Tuning the lattice parameter a of Fe2CoNi3Pt2 (C2/m) through the share of Ni replaced by Mn

For Fe2CoNi3Pt2 (C2/m), we look for the share of Ni replaced by Mn that brings the lattice parameter a to 9.118 Å, allowing a tolerance of 0.010 Å. Each run is a PBE calculation in the unnamed plane-wave code. For this question, results are available only for 0, 33.3, 66.7 and 100 %.

The first run, at 33.3 %, gives 9.056 Å. Since the result is too low and one run does not show which way to move, a second run follows at 0 %. It yields 8.986 Å. A linear estimate from the last two runs points to about 63 %. The nearest setting we can use is 66.7 %, and it gives 9.114 Å. That lies close enough to the target of 9.118 Å, and the search is complete after three runs.